**Searching crystals that contain aluminium for a given band gap**

The task is to find, among 9 crystals that contain aluminium, a crystal with a band gap of 6.37 eV within 0.20 eV. We use HSE06+D3(BJ) in the unnamed code and treat the candidates one by one. We take the crystal structures from relaxations carried out beforehand with PBEsol. The following table lists the mean atomic mass of each candidate, which is known beforehand.

| candidate | structure | mean atomic mass (u) |
|---|---|---|
| AlN | NiAs type | 20.49 |
| RbKAl2Cl8 | Cmmm | 38.51 |
| Y2ScAlO6 | R3 | 34.57 |
| RbKAl2H8 | Cmmm | 15.55 |
| ScAl2GaO6 | Cm | 26.46 |
| Al5SbAs2P2 | Imm2 | 46.85 |
| YAlN2 | P3m1 | 35.98 |
| AlIn5N6 | P31m | 57.09 |
| AlIn2N3 | Cmc2_1 | 49.77 |

The choice of the next candidate follows a trend seen in earlier results for crystals that contain aluminium: a higher mean atomic mass mostly comes with a smaller band gap.

We begin with AlIn5N6, which gives 1.30 eV.

Too low a value calls for a lower mean atomic mass. With 20.49 u, AlN fits, and its calculation yields 6.24 eV.

With this crystal the search reaches its goal. It takes two runs in all.